Finding a crystal with a given formation energy among crystals that contain carbon

Which of 8 crystals that contain carbon has a formation energy of −0.57 eV/atom, within 0.05 eV/atom? To answer this, the formation energy of one candidate after another is calculated with r2SCAN in the unnamed plane-wave code. Previous calculations supply the volume per atom of all candidates, as shown in the table below.

```
candidate         volume per atom (Å³)
Si4Ge3Pb4C5 (Pm)                 18.35
Si5C3 (R3m)                      12.40
HfMoCO (P3m1)                    11.38
HfVMoC2 (R3m)                    12.04
HfTa3C4 (I4/mmm)                 11.39
Si2Ge3SnPbC (Pm)                 22.19
HfNbC (Cm)                       15.10
In2CS (R3m)                      20.95
```

Earlier results for crystals that contain carbon show that those with a larger volume per atom mostly have a higher formation energy. This trend guides the choice of the next candidate.

The first calculation, for Si4Ge3Pb4C5, yields a formation energy of 0.68 eV/atom.

Since the last result is too high, HfMoCO is chosen next for its smaller volume per atom of 11.38 Å³. The calculation gives −1.07 eV/atom.

A straight line through the last two results puts the target at a volume per atom of about 13.37 Å³. Of the crystals left, Si5C3 comes nearest (12.40 Å³), and it gives 0.21 eV/atom.

A straight line through the last two results puts the target at a volume per atom of about 11.78 Å³. Of the candidates left, HfVMoC2 (12.04 Å³) comes nearest, and it gave −0.55 eV/atom.

This is the crystal the search was looking for, so no further candidates need to be checked.